Which of 8 crystals that contain europium has a maximum atomic spin moment of 6.72 μB, within 0.01 μB? The maximum atomic spin moment is calculated with PBE+U in VASP, one candidate at a time. The following table lists the volume per atom of the candidates. All values come from earlier calculations.

```
candidate,structure,volume per atom (Å³)
EuCo2C2,I4/mcm,15.6
BaEu2Zr2Te7,Cccm,36.7
Eu10Hg3Ru,P6_3/mmc,35.3
EuTl3Sb2As,P6_3/mmc,35.2
EuBe4Co4,P4_2/nmc,11.7
EuYIr2As4,Immm,20.0
Eu4SiGeS8,Pmc2_1,25.1
Sr8CaEuSi6,I4/m,31.7
```

In earlier results for crystals that contain europium, the volume per atom and the maximum atomic spin moment mostly rise together. A larger volume per atom thus points to a larger maximum atomic spin moment. This guides the choice. The search begins with EuBe4Co4, which gives a maximum atomic spin moment of 6.65 μB. This lies below the target. We therefore try Eu4SiGeS8, whose volume per atom is larger, at 25.1 Å³. Its result is 6.74 μB. By a straight line through the last two results, the target needs a volume per atom of about 22.1 Å³. We pick EuYIr2As4, whose volume per atom of 20.0 Å³ is closest. It gives 6.68 μB. The search ended without a match. The results so far and the search rule place the wanted crystal at a volume per atom between 20.0 Å³ and 25.1 Å³. No untried candidate falls in that range. The closest result was that of Eu4SiGeS8, at 6.74 μB.